Adjustment of strain along [100] under uniaxial stress for a prescribed transverse strain of Ni3Pd3Si2Ge (Pm)

For Ni3Pd3Si2Ge (Pm), the strain along [100] under uniaxial stress is to be found at which the transverse strain equals 1.3 % to within 0.1 %. The question is answered by calculations with PET-OMat-S, using UPET. No settings other than -3, -1.5, +1.5 and +3 % were considered in the calculations.

At -1.5 %, the first run yields 0.6 %. The next run used -3 %, which gave 1.3 %. This setting was chosen on the side indicated by physics, since a crystal that is stretched in one direction usually shrinks across it and the preceding value was too low. The deviation from the target is within the tolerance. The search was therefore closed.